To find which of 13 crystals that contain indium reaches a minimum direct gap of 2.416 eV, to within 0.080 eV, the candidates go through LDA calculations in Quantum ESPRESSO one at a time. These calculations start from structures that had already been relaxed with PBEsol. What is known in advance is the mean atomic mass of each candidate, given in the following table.

| candidate | mean atomic mass (u) |
|---|---|
| Ga2InP3 (P3m1) | 57.9 |
| GaInO3 (R3c) | 46.5 |
| ScInO3 (R-3) | 41.6 |
| AlIn3AsP3 (P3m1) | 67.4 |
| BaAlInO4 (R3m) | 49.0 |
| AlInAs2 (P-4m2) | 72.9 |
| In2SeS (Pmn2_1) | 85.2 |
| ScAl2InN4 (P2/m) | 33.7 |
| ScInO3 (P3m1) | 41.6 |
| In2SiGeO7 (Cm) | 40.2 |
| LaIn2SbO6 (P-3m1) | 58.6 |
| Sc2InN3 (Immm) | 41.1 |
| GaInN2 (Cm) | 53.1 |

Among crystals that contain indium, a higher mean atomic mass has mostly gone with a smaller minimum direct gap in earlier results, and the search uses this to pick candidates. First up is LaIn2SbO6, which gives 2.305 eV. Since the result is too low, the search turns to Ga2InP3, whose mean atomic mass is lower at 57.9 u. Its result is 0.516 eV. The value for Ga2InP3 moves the wrong way, showing that more than mean atomic mass matters. The search carries on. Since the result is too low, the search turns to In2SiGeO7, whose mean atomic mass is lower at 40.2 u. Its result is 2.444 eV. That is close enough to the target to end the search, after three runs, with this crystal.